# Which biaxial strain in the (10-10) plane gives SiGe3 (R3m) the wanted volume per atom

For SiGe3 (R3m), we look for the biaxial strain in the (10-10) plane at which the volume per atom equals 21.4 Å³ to within 0.1 Å³. Each run uses PET-OMAD-S in UPET 0.3.1. Calculations can be done at -3, -2, -1 and 0 % only, which sets the resolution of the answer.

Starting from -3 %, the calculation returns 21.1 Å³. The value so far is too low. Since stretching a crystal usually gives it more volume, the next run moves to -1 %. It gives 21.7 Å³. From the last two runs, a linear estimate gives -2.0 %. At -2 %, the closest available setting, the result is 21.4 Å³. That meets the target of 21.4 Å³ within the tolerance. The search ends after three runs.